The search looks among 10 lead-doped crystals for one with a substitution energy of 6.651 eV, to within 0.200 eV. Candidates are calculated one after the other with PBEsol in the unnamed code.

The table below lists the change in volume per atom of every candidate, taken from earlier calculations.

```
candidate   crystal structure                                                               defect  change in volume (%)
Ga5Pd                  I4/mcm                                           Pb-doped, cell of 24 atoms                   4.3
AlIn3P4                 P-42m  Pb-doped, −2.4% biaxial strain in the (001) plane, cell of 32 atoms                   2.0
AlGa3As2P2                 Cm                                           Pb-doped, cell of 32 atoms                   2.8
Mo3Sn                   Pm-3n                                           Pb-doped, cell of 32 atoms                   0.4
ZrHf3Mo2N6                 R3                                           Pb-doped, cell of 48 atoms                   1.4
Ti4O5                    I4/m                                           Pb-doped, cell of 36 atoms                   5.1
InCd2AgS4               I-42m                                           Pb-doped, cell of 40 atoms                   1.2
SnS2                 I4_1/amd                                           Pb-doped, cell of 24 atoms                   1.4
CaAl2             cubic Laves                                           Pb-doped, cell of 48 atoms                   1.2
Sc3InN                  Pm-3m                                           Pb-doped, cell of 35 atoms                   0.1
```

For lead-doped crystals, earlier results suggest that the substitution energy is mostly higher where the change in volume per atom is larger. The choice of candidates follows this trend.

The first candidate is Pb-doped AlGa3As2P2, with a substitution energy of 2.068 eV. Since the value is too low, the search turns to a larger change in volume per atom, choosing Pb-doped Ti4O5 (5.1 %). It gives 6.596 eV. This is the crystal the search was looking for, found after two runs.